Finding the biaxial strain in its plane that gives NbTeSe (single layer) a chosen mean nearest-neighbour distance

The question here is which biaxial strain in its plane brings the mean nearest-neighbour distance of NbTeSe (single layer) to 2.659 Å within 0.002 Å. It is answered with r2SCAN calculations in the unnamed code. At settings other than -2, -1, 0, +1 and +2 %, no runs could be done.

The search begins at 0 %, and the result there is 2.669 Å. Up to this point the value was too high. It is known that stretching a crystal usually moves its atoms apart, so the search moved to −2 % and obtained 2.652 Å.

A linear estimate from the last two runs puts the target at about −1.2 %, so the next run is at −1 %, the nearest setting available. It gives 2.660 Å. This meets the target within the tolerance, which ended the search.